This search looks for the biaxial strain in the (001) plane that brings the strain normal to the plane of Cr2CdS4 (spinel) to −0.57 % within 0.10 %. All runs use PBE in the unnamed code. Only the settings -1, -0.5, +0.5 and +1 % were available for the runs.

The first run, at −0.5 %, gives 0.60 %. It is known that a crystal that is stretched in a plane usually gets thinner across it. With the current value too high, this points to +1 %, and the result there is −1.22 %. Drawing a straight line through the last two results puts the target at about +0.46 %. Of the available settings, +0.5 % is nearest, and it gives −0.61 %. Here the target of −0.57 % is met within the tolerance, after three runs in total.